PBEsol calculations in the unnamed code are used to find the strain along [100] under uniaxial stress that gives MgTiCo6C2 (P4/mmm) a uniaxial stress of -7.960 GPa. A result within 0.800 GPa counts as a match. The settings that can be computed are -2, -1, +1 and +2 %.

Starting at +2 % gives a value of 7.331 GPa. The last result was too high. The choice of the next setting follows from the fact that more stretching needs more tensile stress. That setting is +1 %. It yields 3.803 GPa. A straight line through the last two runs reaches the target at about -2.3 %. The nearest available setting is -2 %. It gives -8.454 GPa. This is within the tolerance of the target. The search ends.